Which of 11 crystals of space group P2_1/m that contain silicon has a volume per atom of 16.8 Å³, within 0.4 Å³? The volume per atom is calculated for one candidate at a time with PET-OMAD-S in UPET. Below, the candidates are listed together with their mean atomic mass, which is known beforehand.

```
candidate,mean atomic mass (u)
SiGe2Sb4,94.34
Ge2SiN4,32.77
HfTi3Si4,54.30
Si2CN4,17.74
ZrTaSi2,82.09
TiPdSi2,52.61
Si2GeP4,36.10
ZrHfSi2,81.47
TiIrSi2,74.06
NiPdSi2,55.32
CoPdSi2,55.38
```

To decide which candidate to try, we use what is known about crystals of space group P2_1/m that contain silicon. Earlier results show that those with a higher mean atomic mass mostly have a larger volume per atom.

Starting with CoPdSi2, we obtain 12.9 Å³. Too low. Following the rule of thumb, we pick TiIrSi2, with a higher mean atomic mass of 74.06 u. The result is 13.9 Å³. The value is short of the target, so a crystal with a higher mean atomic mass comes next. For ZrHfSi2, with 81.47 u, the result is 17.0 Å³. This result is within the tolerance, so this is the crystal being sought.